We sought the crystal among 12 crystals that contain boron whose formation energy is 0.3015 eV/atom, within 0.0700 eV/atom. The formation energy was calculated for one candidate at a time with rev-vdW-DF2 in VASP 6.6.1.

The mean atomic mass of each candidate is already known and is listed below.

| candidate | structure | mean atomic mass (u) |
|---|---|---|
| AlB4As5 | R3m | 44 |
| AlBAs2 | P3m1 | 47 |
| LiAuB2C2 | P-3m1 | 42 |
| ScGa2B3P6 | P3m1 | 34 |
| BSbAs2 | P3m1 | 71 |
| GaB7As4N4 | Pmm2 | 31 |
| Ga2BSbN4 | P-6m2 | 41 |
| InBN2 | Pmmn | 38 |
| AlBSb2 | Pmma | 70 |
| ScB7N8 | Amm2 | 15 |
| ScBN2 | Pmmn | 21 |
| B3AsN2 | C2/m | 23 |

In earlier results for crystals that contain boron, crystals whose mean atomic mass is higher mostly have a higher formation energy. We rely on this trend when selecting candidates.

For the first candidate, ScBN2, the formation energy came out as -0.9893 eV/atom. The value was too low. The next candidate, AlBSb2, has a higher mean atomic mass of 70 u, and it gave 0.7139 eV/atom. With the result above the target, we turned to AlB4As5, whose mean atomic mass of 44 u is lower. It yielded 0.0341 eV/atom. To raise the result, the next candidate needed a higher mean atomic mass. AlBAs2, with 47 u, gave 0.2094 eV/atom. After four runs, no candidate met the search criterion. The values obtained, together with the selection rule, place the mean atomic mass of the sought crystal between 47 u and 70 u. No remaining untested crystal has a mean atomic mass in that range. The nearest value, 0.2094 eV/atom, was obtained for AlBAs2.